The task in this entry is to find, among 11 crystals of space group Imma, one whose volume per atom is 14.316 Å³ within 0.400 Å³. Each candidate is calculated separately with SevenNet-0 in SevenNet 0.13.0.

I list the candidates with their mean atomic mass, which is known in advance.

| candidate | mean atomic mass (u) |
|---|---|
| CoCu2S4 | 44.89 |
| TiMnZnO4 | 33.17 |
| YAlO3 | 32.78 |
| YAlIr | 102.70 |
| HfTaW | 181.09 |
| ScZnGaO4 | 34.87 |
| TiSnS4 | 49.14 |
| ScAlO3 | 23.99 |
| LaAlO3 | 42.78 |
| Zr2CO | 52.61 |
| SrZrO3 | 45.37 |

Among crystals of space group Imma, a higher mean atomic mass has mostly gone with a larger volume per atom in earlier results. I let this guide which candidate to try. I start with TiMnZnO4 and obtain 11.584 Å³. Too low. I therefore pick TiSnS4, whose mean atomic mass is higher at 49.14 u, and obtain 22.302 Å³. On a straight line through the last two results the target lies at a mean atomic mass of about 37.24 u, so I go to ScZnGaO4, which comes nearest among the rest at 34.87 u. It yields 11.560 Å³. A straight line through the last two results puts the target at a mean atomic mass of about 38.53 u. Of the candidates left, LaAlO3 comes nearest with 42.78 u, and it gives 11.144 Å³. The result for LaAlO3 moved away from the target, against the rule of thumb, so mean atomic mass is not all that counts. I continue the search. To bring the value up I take SrZrO3, whose mean atomic mass of 45.37 u is higher. It yields 14.386 Å³. The search is complete after five runs, since this is the crystal sought.